## Determination of the strain along [111] under uniaxial stress that gave AlIn3P4 (P-43m) the wanted band gap

At which strain along [111] under uniaxial stress does the band gap of AlIn3P4 (P-43m) come to 2.010 eV, within 0.004 eV? HSE06 calculations in VASP 6.6.1 were used to find out. All calculations used structures previously relaxed at the r2SCAN level. Runs were restricted to -3, -2, -1 and 0 %.

At 0 %, the initial run yielded 2.059 eV.

The initial setting was at one end of the range, and the result was too high. All remaining candidates lay on one side of it. The next run used −2 % and gave 2.010 eV. This satisfied the target value, 2.010 eV, within the tolerance. The search was stopped after two runs.